**A target density among crystals that contain phosphorus**

Among 13 crystals that contain phosphorus, we look for one with a density of 5.073 g/cm³ ± 0.100 g/cm³. Candidates are calculated one by one with PBE in VASP. For all candidates, the mean atomic mass is already available:

| candidate | structure | mean atomic mass (u) |
|---|---|---|
| Al3GaIn2P6 | Cm | 47 |
| LiBeP | P4/nmm | 16 |
| Zn2PbBiP | P4mm | 116 |
| P2Te3 | Pnma | 89 |
| AlIn2AsP2 | Cm | 66 |
| Ga8P7N | Fm-3m | 49 |
| Al2Ga4As3P3 | Cm | 54 |
| AlGa3As2P2 | I2_12_12_1 | 56 |
| Ga3SbAsP | Cm | 73 |
| Sc2AlP3 | P-6m2 | 35 |
| K2PbPBr | Cmmm | 79 |
| V4P2C | P-62m | 40 |
| MgVAsP | P-6m2 | 45 |

For crystals that contain phosphorus, a higher mean atomic mass has mostly gone with a higher density in earlier results, and the choice follows this. Starting with Sc2AlP3, the calculation gives 3.161 g/cm³. The value falls short of the target, so the choice moves to a higher mean atomic mass. Ga3SbAsP (73 u) gives 4.880 g/cm³. Linear estimate from the last two results: mean atomic mass about 77 u. The nearest remaining candidate, K2PbPBr at 79 u, gives 3.563 g/cm³. K2PbPBr does not follow the guide, as its result moved away from the target. So more than mean atomic mass matters, and the search continues. Since the value is too low, the next candidate has a higher mean atomic mass: Zn2PbBiP, with 116 u. Result: 7.229 g/cm³. A linear estimate puts the target at a mean atomic mass of about 94 u. P2Te3, at 89 u, is the nearest remaining candidate and gives 5.169 g/cm³. With this result the target 5.073 g/cm³ is met, and this crystal is the answer.